The question here is which thickness of a film with (10-10) faces sets the minimum direct gap of AlN (wurtzite) to 2.707 eV, within 0.010 eV, and we answer it with PBE+D3(BJ) calculations in GPAW. We use crystal structures that were relaxed beforehand with LDA. The available settings are 5.4, 10.7, 16.1 and 21.4 Å, and no others.

Our first run uses 16.1 Å and returns 2.933 eV. The result exceeds the target, but one run alone does not indicate the direction. A second run at 10.7 Å gives 2.809 eV.

The direction is right, but the step is too short. At 5.4 Å, further along, the result is 2.704 eV. This lies within the tolerance of the target, so the search ends.

The table below lists every run described above in the order in which it was made.

| thickness (Å) | minimum direct gap (eV) |
|---|---|
| 16.1 | 2.933 |
| 10.7 | 2.809 |
| 5.4 | 2.704 |